There are 14 zinc vacancies to choose from. The aim is a defect formation energy of 6.3 eV, within 0.2 eV. Candidates are calculated one after the other with PET-OMat-S+D3(BJ) in UPET 0.3.1. The outward shift of the neighbours of every candidate is known from earlier calculations. It is shown below.

```
candidate   crystal structure                                                               defect  mean outward shift of neighbours (Å)
ZnTe                   P6_3mc                           Zn vacancy (site 2 of 2), cell of 31 atoms                                 -0.18
Mg3Zn3Se5O                 R3                           Zn vacancy (site 2 of 3), cell of 23 atoms                                  0.41
ZnS                  wurtzite                                         Zn vacancy, cell of 35 atoms                                 -0.09
ZnCdHgSe3                Imm2                                         Zn vacancy, cell of 29 atoms                                 -0.16
Mg3ZnO4                 P-42m  Zn vacancy, −1% biaxial strain in the (001) plane, cell of 31 atoms                                  0.22
ZnCO3                    R-3c                                         Zn vacancy, cell of 39 atoms                                  0.13
MgZn2O3                P6_3mc                           Zn vacancy (site 1 of 2), cell of 47 atoms                                  0.19
Mg3Zn2O5                 R-3m                                         Zn vacancy, cell of 39 atoms                                  0.08
MgZnO2                   P3m1                                         Zn vacancy, cell of 35 atoms                                  0.18
Mg3ZnS4                 Pm-3m                                         Zn vacancy, cell of 31 atoms                                  0.14
BaZnAsF                P4/nmm                                         Zn vacancy, cell of 31 atoms                                  0.01
Zn5SeS4                   I-4                  Zn vacancy (next to 3 S and 1 Se), cell of 29 atoms                                 -0.13
Zn3SiGe2N6               C2/m                           Zn vacancy (site 2 of 2), cell of 35 atoms                                  0.07
ZnSiN2                   P3m1                                         Zn vacancy, cell of 35 atoms                                  0.00
```

Earlier results for zinc vacancies show a pattern. Those with a larger outward shift of the neighbours mostly have a higher defect formation energy. This guides our choice among them.

The first crystal tried is the Zn vacancy in MgZn2O3. The result is 5.4 eV. Since the result is too low, the next candidate has a larger outward shift of the neighbours. It is the Zn vacancy in Mg3ZnO4, whose outward shift of the neighbours is 0.22 Å. The calculation gives 6.3 eV. The value meets the target of 6.3 eV. The search ends with this crystal.